We have 12 crystals that contain tin. We want one with a band gap of 2.3 eV, give or take 0.2 eV. Each candidate is calculated separately with HSE06@PBE in GPAW 26.7.0. All structures had been relaxed in advance. That relaxation used PBEsol, a different method. Here are the candidates with their mean atomic mass. These values are known in advance.

```
candidate	structure	mean atomic mass (u)
HfSi2GeSn2N8	Cm	46.9
Ge3Sn3Te3Se2S	Cm	95.6
Cs2SnPbCl6	P4/m	80.4
SiSn	P6_3/mmc	73.4
ZrSnS4	I-4	56.4
Sn2IF3	Cmcm	70.2
RbSnCl3	P2_1/m	62.1
SnSiO4	I4_1/a	35.1
Sr2ZrSnO6	I4/m	48.1
Zr2SiSnO8	P-1	38.1
K2BaSnO4	C2/m	49.8
ZrSnSe2S2	C2	72.0
```

For crystals that contain tin, a higher mean atomic mass mostly goes with a smaller band gap. Earlier results show this. It helps us pick the next candidate. The search starts at Sr2ZrSnO6. There the band gap is 6.0 eV. The target is lower than this. We move to a crystal with a higher mean atomic mass. That is Ge3Sn3Te3Se2S, at 95.6 u. The result is 0.3 eV. By a straight line through the last two points, the target lies near 78.9 u in mean atomic mass. Cs2SnPbCl6 (80.4 u) is nearest and gives 1.9 eV. A straight line through the last two results puts the target at a mean atomic mass of about 76.6 u. Of the remaining candidates, SiSn comes nearest (73.4 u), and it gives 0.8 eV. This step did not help. The result for SiSn went the wrong way. The mean atomic mass is only a rough guide. So we keep searching. To raise the value, you take ZrSnS4, with a lower mean atomic mass (56.4 u), and obtain 2.5 eV. This crystal fits. The search is over.